To find which of 13 crystals that contain oxygen has a transverse speed of sound of 2.9 km/s within 0.1 km/s, calculations with r2SCAN in the unnamed code were carried out candidate by candidate. For each candidate, the volume per atom is known from previous calculations and is shown in the table below.

```json
[
  {"candidate": "ZnCdO2 (R-3m)", "volume per atom (Å³)": 11.311},
  {"candidate": "Mg4TiSiO8 (F-43m)", "volume per atom (Å³)": 9.953},
  {"candidate": "NaAuO (Cmme)", "volume per atom (Å³)": 18.476},
  {"candidate": "GeO2 (Pa-3)", "volume per atom (Å³)": 8.617},
  {"candidate": "SnO2 (Pbcn)", "volume per atom (Å³)": 11.863},
  {"candidate": "Ge2SnO6 (C2)", "volume per atom (Å³)": 14.710},
  {"candidate": "ScAsO4 (I-4)", "volume per atom (Å³)": 22.520},
  {"candidate": "Ca2AlRuO6 (Fm-3m)", "volume per atom (Å³)": 10.860},
  {"candidate": "K2TaVO6 (Fm-3m)", "volume per atom (Å³)": 11.752},
  {"candidate": "Sc2AlInO6 (R3)", "volume per atom (Å³)": 11.079},
  {"candidate": "LuGaO3 (P6_3cm)", "volume per atom (Å³)": 11.804},
  {"candidate": "BaCaW2O8 (I-4)", "volume per atom (Å³)": 14.950},
  {"candidate": "SrMnWO6 (P312)", "volume per atom (Å³)": 13.294}
]
```

For crystals that contain oxygen, earlier results indicate that the transverse speed of sound is mostly lower where the volume per atom is larger. This was taken into account when the candidates were chosen. First, NaAuO was calculated, yielding a transverse speed of sound of 1.0 km/s. This result is too low, so a candidate with a smaller volume per atom was taken next: SrMnWO6, with a volume per atom of 13.294 Å³. It gave 2.9 km/s. The search was accordingly concluded, this crystal being the one that was looked for.